### Adjusting the share of Zn replaced by Cd to set the lattice parameter b of Mg4Zn3O7 (C2/m)

This search aims to find the share of Zn replaced by Cd at which Mg4Zn3O7 (C2/m) attains a lattice parameter b of 4.48 Å, to within 0.01 Å, using r2SCAN calculations in the unnamed plane-wave code. Runs were possible at 0, 33.3, 66.7 and 100 % and at no other settings, which limits the question to these points.

We begin at 0 %, which yields 4.23 Å. With the first run at a limit of the range and its value too low, the search could move in one direction only. It turned next to 33.3 %, and the result was 4.33 Å.

The last step went the right way but not far enough, so the next run is at 66.7 %, further on. It gives 4.40 Å. Since the last change was in the right direction but too small, we go further to 100 % and obtain 4.48 Å. This meets the target of 4.48 Å within the tolerance, and the search stops.

Each run described in this section appears in the table below, arranged in the order in which it was made.

```
share replaced (%)	b (Å)
0	4.23
33.3	4.33
66.7	4.40
100	4.48
```